The question here is which of 9 crystals with the wurtzite structure has a density of 3.3 g/cm³ to within 0.1 g/cm³. We calculate the density candidate by candidate with PET-OMat-S+D3(BJ), using UPET 0.3.1. The table below gives the mean atomic mass of each candidate, which is known beforehand.

| candidate | mean atomic mass (u) |
|---|---|
| InP | 72.90 |
| AlAs | 50.95 |
| AlN | 20.49 |
| ZnS | 48.72 |
| HgTe | 164.09 |
| AlSb | 74.37 |
| CdSe | 95.69 |
| CdTe | 120.00 |
| AlP | 28.98 |

In earlier results for crystals with the wurtzite structure, candidates with a higher mean atomic mass mostly also had a higher density, so we let the mean atomic mass steer the search.

Calculating InP first, we find a density of 4.7 g/cm³. The result exceeds the target, which points to a lower mean atomic mass. We therefore take AlN (20.49 u) and obtain 3.3 g/cm³. That result lies within the tolerance, which makes this crystal the one sought. The search took two runs in total.